Out of 11 films with (100) faces, one with an ionisation energy of 5.108 eV is sought, within 0.100 eV. Each candidate is calculated in turn with PBE in GPAW 26.7.0.

The table below gives the mean nearest-neighbour distance of every candidate, taken from earlier calculations.

\begin{tabular}{lrrr}
\hline
candidate & crystal structure & film & mean nearest-neighbour distance (Å) \\
\hline
SnPbSe2(100) & P4/nmm & 4.3 Å & 2.81 \\
Ga2InAs3(100) & I-4m2 & 6.2 Å & 2.53 \\
GeO2(100) & rutile & 4.5 Å & 1.84 \\
Ga2BAs3(100) & Imm2 & 3.8 Å & 2.17 \\
TiO2(100) & rutile & 7.0 Å & 1.88 \\
BaCdSbF(100) & P4/nmm & 9.3 Å & 2.73 \\
In3AsP2(100) & I-4m2 & 8.5 Å & 2.57 \\
ZrTiO4(100) & P2\_1 & 9.9 Å & 1.95 \\
NbSi2BiO8(100) & I-4m2 & 10.3 Å & 1.74 \\
SrTiO3(100) & I4/mcm & 11.1 Å & 2.01 \\
Al2B3As5(100) & C2 & 16.5 Å & 2.18 \\
\hline
\end{tabular}

Previous results for films with (100) faces suggest a link: a larger mean nearest-neighbour distance mostly comes with a lower ionisation energy. The choice of candidates follows this.

The search starts with SrTiO3(100), which gives 6.183 eV. The value lies above the target, so the next candidate needs a larger mean nearest-neighbour distance. Al2B3As5(100), with 2.18 Å, gives 4.627 eV. A straight line through the last two results puts the target at a mean nearest-neighbour distance of about 2.13 Å. Of the remaining candidates, Ga2BAs3(100) comes nearest, with 2.17 Å, and gives 5.194 eV. This crystal meets the target, which ends the search after three runs.